The mean nearest-neighbour distance of TaReMo2P4 (Pmm2) depends on the biaxial strain in the (001) plane. The setting at which it reaches 2.4448 Å, within 0.0020 Å, is located here by calculations with PBE in VASP. Calculations can be performed only at the following settings: -2, -1, 0, +1 and +2 %.

The initial run is made at 0 %. It gives 2.4660 Å. At this stage the result is too high. It is known that stretching a crystal usually moves its atoms apart, and the search therefore moves to -1 %, where the value is 2.4569 Å.

According to a straight line through the last two points, the target lies at about -2.3 %. Of the available settings, -2 % is nearest. It yields 2.4439 Å. The result is thus close enough to the target, and the search is complete after three runs.